The question is at which biaxial strain in the (100) plane the density of WMoO5 (Amm2) reaches 6.46 g/cm³, within 0.01 g/cm³, and PBE calculations in VASP are used to find it. Runs are only possible at -1.5, -1, -0.5 and 0 %, so the answer has to come from one of those settings.

The first run, at 0 %, gives 6.35 g/cm³.

The value so far is too low, and since stretching a crystal usually lowers its density, the next setting to try is -0.5 %, which gives 6.41 g/cm³.

Following a linear estimate based on the last two runs, the target lies near -0.92 %. The nearest available choice, -1 %, gives 6.47 g/cm³.

That falls within the tolerance, so no further runs are needed.